Which pressure gives CuGe3Te4 (Cmmm) a lattice parameter a of 8.00 Å? The tolerance is 0.02 Å. Runs with PBE in VASP settle this. Each run must use one of the settings 0, 2, 4, 6 and 8 GPa.

Run one is at 4 GPa. It gives 8.08 Å. It is known that pressure usually shortens the lattice parameters. The value reached so far is too high. The next run therefore uses 8 GPa. Its result is 7.95 Å. The last two runs define a straight line. It meets the target at about 6.5 GPa. At 6 GPa, the nearest setting, the value is 8.01 Å. The result matches the target of 8.00 Å within the tolerance. The search stops after three runs.

The table below lists all runs in the order in which they were made.

| pressure (GPa) | a (Å) |
|---|---|
| 4 | 8.08 |
| 8 | 7.95 |
| 6 | 8.01 |